Target: a band gap of 0.92 eV ± 0.07 eV, sought among 12 crystals of space group Cm that contain sulfur. Each candidate is a separate PBEsol calculation in SIESTA.

For each candidate, the formation energy is already known from earlier calculations and is given here.

```
candidate      formation energy (eV/atom)
Mg5HgTeSe4S                       -1.0218
Cd3Pb9Te6SeS5                     -0.4729
Li4Sn2SO5                         -1.7155
Hg4Te2SeS                         -0.1826
TiSeS                             -1.3607
Cu2HgPbSeS3                       -0.2284
Cd12TeSe9S2                       -0.5561
Cd12Te2Se9S                       -0.5267
SbAsTe2S                           0.0287
Zn5CdTeSeS4                       -0.5980
Mg3ZnCd2Se3S3                     -0.9676
Ge3Sn2Te3S2                       -0.2571
```

Earlier work on crystals of space group Cm that contain sulfur suggests that their formation energies and band gaps mostly move in opposite directions, a higher formation energy going with a smaller band gap. That guided the selection here.

The first candidate is Ge3Sn2Te3S2, with a band gap of 0.24 eV. With the result too low, the next choice is Mg3ZnCd2Se3S3, which has a lower formation energy (-0.9676 eV/atom). The calculation gives 1.72 eV. Draw a straight line through the last two results. It reaches the target near a formation energy of -0.5835 eV/atom. The closest remaining candidate is Zn5CdTeSeS4 (-0.5980 eV/atom), and it gives 1.00 eV. Taking the last two results as points on a straight line places the target at a formation energy near -0.5569 eV/atom. With -0.5561 eV/atom, Cd12TeSe9S2 is the nearest remaining candidate. It gives 0.73 eV. The search was closed at this point. Its rule, together with the values found so far, narrows the formation energy of the crystal sought to between -0.5980 eV/atom and -0.5561 eV/atom. None of the candidates still untried lies within that range, and the closest result remains Zn5CdTeSeS4's, at 1.00 eV.